The question here is which of 10 crystals of space group Cmmm has a density of 9.36 g/cm³, within 0.30 g/cm³. We calculate the density one candidate at a time with LAK in VASP 6.6.1. The table below gives the mean atomic mass of each candidate, which we know in advance.

```
candidate  mean atomic mass (u)
Nb4CN3                    53.21
ScTaO4                    48.32
TaW3                     183.12
ZrTi3C4                   35.36
NbSi                      60.50
WMoSi2Ge2                 80.20
Ta3AlC4                   77.23
TiMo                      71.91
Ta4CN3                    97.23
V4CN3                     32.23
```

Among crystals of space group Cmmm, earlier results show that a higher mean atomic mass mostly comes with a higher density. This guides which candidate we try next. Starting with NbSi, the density is 6.25 g/cm³. This is below the target. The next crystal is WMoSi2Ge2, whose mean atomic mass of 80.20 u is higher. It gives 9.21 g/cm³. So this crystal is the one we wanted, and we are done.